**Which biaxial strain in the (001) plane gives In3SbAsP (Pm) the wanted density**

I search for the biaxial strain in the (001) plane at which the density of In3SbAsP (Pm) comes to 5.378 g/cm³, accepting a deviation of 0.010 g/cm³. Each run is an LDA calculation in SIESTA. For the calculations, I am limited to -2, -1, 0, +1 and +2 %.

My first calculation is at 0 %, and the result is 5.523 g/cm³. So far the value is too high. From physics, stretching a crystal usually lowers its density. I therefore continue with +2 %, and the result is 5.377 g/cm³. The result lies within the tolerance, and I end the search. If I interpolate between the runs, the value 5.378 g/cm³ falls at about +1.99 %.